Among 8 films with (110) faces, which one has an electron affinity of 4.734 eV (within 0.100 eV)? We compute candidates singly with rev-vdW-DF2 in VASP. A relaxation with PBEsol provides the crystal structures used here. For each candidate, the table gives the band gap known from earlier calculations.

| candidate | crystal structure | film | band gap (eV) |
|---|---|---|---|
| GaP(110) | – | 10 Å, P at the surface | 0.9 |
| YAl2N3(110) | Cmc2_1 | 15.0 Å | 1.9 |
| Si(110) | diamond | 5.8 Å, H-capped | 1.5 |
| ZnSe(110) | zinc blende | 13.9 Å | 1.6 |
| KH(110) | rock salt | 4.0 Å | 2.2 |
| GaAs(110) | zinc blende | 12.1 Å | 0.9 |
| ZnSnP2(110) | I-42d | 8.0 Å | 0.6 |
| Pb2TeS(110) | P4/mmm | 9.4 Å | 0.2 |

Earlier results for films with (110) faces show that those with a larger band gap mostly have a smaller electron affinity. We use this to guide the choice.

First we compute GaP(110) and find an electron affinity of 4.553 eV. The result falls short of the target. Next comes ZnSnP2(110), whose band gap is smaller at 0.6 eV, and it yields 4.674 eV. With this the target 4.734 eV is reached, and this crystal is our answer. The search uses two runs.